This entry searches 10 crystals that contain potassium for one with a band gap of 5.469 eV, within 0.300 eV. Each candidate is calculated in turn with HSE06+D3(BJ) in VASP. All calculations start from structures that had already been relaxed with PBEsol.

To guide the choice, the mean atomic mass is known for all candidates:

| candidate | mean atomic mass (u) |
|---|---|
| K10Au2As3P (P3m1) | 65.0 |
| K2SrCdSb2 (Pmc2_1) | 87.0 |
| KCdSb (P4/nmm) | 91.1 |
| K3BiO3 (P2_13) | 53.5 |
| KBe2BO3F2 (R-3c) | 17.1 |
| KHF2 (I4/mcm) | 19.5 |
| KCuO (I4/mmm) | 39.5 |
| K2LaCuCl6 (Fm-3m) | 49.3 |
| K5AuAsP (P6_3mc) | 62.3 |
| K5AuAs2 (P6_3/mmc) | 67.8 |

As a guide, earlier results show that crystals that contain potassium with a higher mean atomic mass mostly have a smaller band gap. The search starts with K5AuAsP, which gives 1.155 eV. The value falls short, so the search turns to KHF2, whose mean atomic mass is lower at 19.5 u. Its result is 9.377 eV. A linear estimate based on the last two results gives a mean atomic mass of about 39.8 u. Since KCuO is nearest among those left, at 39.5 u, it is calculated next and gives 2.957 eV. After three runs, the search ends without a match. The results so far and the rule that guided the search point to a mean atomic mass between 19.5 u and 39.5 u, but none of the untried candidates falls in that range. The closest result was that of KCuO, at 2.957 eV.